### Search over pressure for a set lattice parameter c in V12AlSn3 (Pmmm)

The target is a lattice parameter c of 9.75 Å for V12AlSn3 (Pmmm), with a tolerance of 0.02 Å. The setting varied is pressure. Each run is a PET-OMat-S calculation in UPET. The choice of setting is limited to 0, 5, 10 and 20 GPa.

Starting at 0 GPa gives a value of 9.86 Å. A value that is too high calls for a change of setting. It is known that pressure usually shortens the lattice parameters. This points to 10 GPa. With 10 GPa, the value is 9.65 Å.

A linear estimate from the last two runs puts the target near 5.2 GPa. The run is made at 5 GPa, the closest available setting. The result is 9.74 Å. The result meets the target within the tolerance. No further runs are needed.